### Target minimum direct gap of Cs2PtC2 (P-3m1): scan over strain along [0001] under uniaxial stress

Calculations with PBEsol in VASP were run for Cs2PtC2 (P-3m1) to find the strain along [0001] under uniaxial stress giving a minimum direct gap of 1.365 eV, within 0.020 eV. Runs were limited to 0, +1.5, +3 and +4.5 %, and the answer was sought among these settings only.

Starting at 0 %, the calculation returned 1.212 eV. The first result, obtained at the end of the available range, was too low. Only one direction was left to search, and +1.5 % was tried next. It gave 1.351 eV. That result was close enough to 1.365 eV, so the search stopped after two runs.